Using MACE-MPA-0 in MACE, I searched for the pressure at which the calculated mean nearest-neighbour distance of Ti2MoN3 (Immm) equals 2.098 Å to within 0.001 Å. Calculations can be carried out only at the following settings: 0, 4, 8 and 12 GPa.

The first run, at 0 GPa, gave 2.105 Å.

The value obtained so far was too high. Since pressure usually brings the atoms closer together, I chose 8 GPa as the next setting, which gave 2.091 Å.

A linear estimate from the last two runs places the target near 4.0 GPa. I therefore ran at 4 GPa, the closest setting available, and obtained 2.099 Å.

The value at 4 GPa, 2.099 Å, satisfies the target. This required three runs altogether.